### A target ionisation energy among films that contain arsenic

Which of 9 films that contain arsenic has an ionisation energy of 5.376 eV, within 0.030 eV? To find out, we run PBEsol calculations in Quantum ESPRESSO, one candidate per run. Here is the band gap for every candidate, taken from earlier calculations:

```
candidate         crystal structure                    film  band gap (eV)
ZnAlAsSe(11-20)                 R3m                   8.0 Å          1.733
LiAsSe2(110)                   C2/m                  10.8 Å          0.495
GaB2As3(110)                 Cmc2_1                   5.4 Å          0.672
In5As4P(100)                  I-4m2                   6.4 Å          0.362
In3AsPN(100)                   Imm2                   4.0 Å          0.370
CdSnAs2(110)                  I-42d                   8.6 Å          0.597
NaAsClF5(001)                     –  8 Å, Cl at the surface          3.631
AlGa3AsP3(11-20)                R3m                   7.8 Å          1.092
Na2Mg2SbAs(110)                Pmma                   6.7 Å          0.640
```

Here is what guides the choice: among films that contain arsenic, a larger band gap mostly goes with a higher ionisation energy, going by earlier results.

The first candidate is LiAsSe2(110), and it gives 5.107 eV. The result lies below the target. The next candidate therefore has a larger band gap, namely GaB2As3(110) at 0.672 eV, and gives 5.238 eV. Below the target. Next is AlGa3AsP3(11-20), whose band gap is larger at 1.092 eV, giving 5.358 eV. This is the crystal that meets 5.376 eV, and we stop.